Target: elastic constant C33 of 180.4 GPa ± 10.0 GPa among 13 crystals of space group R-3m. Candidates are calculated one by one with SevenNet-0 in SevenNet.

From earlier calculations, the mean nearest-neighbour distance of each candidate is known:

```
candidate	mean nearest-neighbour distance (Å)
Ba2TeO	3.058
Au4Ru	2.802
InAg3O2	2.126
Pb2SeS	3.039
Hf6TaC7	2.303
Ta8C5	2.205
AlAg	2.770
NaCrTe2	2.900
Co3RuSi8	2.323
Mg2Ni3N	2.274
HfZn3Ga3	2.803
Al4AsP3	2.536
Ti4CrN5	2.102
```

Among crystals of space group R-3m, a larger mean nearest-neighbour distance has mostly gone with a lower elastic constant C33 in earlier results. The search uses this to pick candidates. Run 1, HfZn3Ga3: 101.6 GPa. To bring the value up, Al4AsP3 is chosen for its smaller mean nearest-neighbour distance (2.536 Å). Result: 180.2 GPa. This crystal meets the target within the tolerance. The search stops here.